The pressure that gives ZrO2 (P4_2/nmc) a chosen elastic constant C44

For ZrO2 (P4_2/nmc), the elastic constant C44 depends on pressure. The aim is a value of 76.0 GPa, within 2.0 GPa. The calculations are done with r2SCAN in VASP. The settings at which a calculation may be performed are restricted to 0, 5, 10, 15 and 20 GPa.

The first run is at 0 GPa. It gives 29.9 GPa.

The first value was too low. It came from a setting at the end of the range. Every other setting lies on the same side. We try 5 GPa and get 46.0 GPa.

A linear estimate from the last two runs points to about 14.3 GPa. The run at 15 GPa is the nearest possible. Its value is 67.1 GPa.

Draw a straight line through the last two results. It meets the target near 19.2 GPa. The closest setting is 20 GPa, which gives 74.7 GPa.

The value is close enough to the target. No further runs are needed.